Which biaxial strain in the (001) plane gives HgSe (zinc blende) a volume per atom of 29.34 Å³? The tolerance is 0.01 Å³. Runs with r2SCAN+SOC in the unnamed plane-wave code settle this. Runs are available only at the following settings: -0.75, 0, +0.75 and +1.5 %.

Starting at -0.75 % gives a value of 29.13 Å³. The result up to now is too low. The relevant fact is that stretching a crystal usually gives it more volume. This points toward +0.75 %. At +0.75 % the value is 29.33 Å³. This is close enough to the target. No further runs are needed.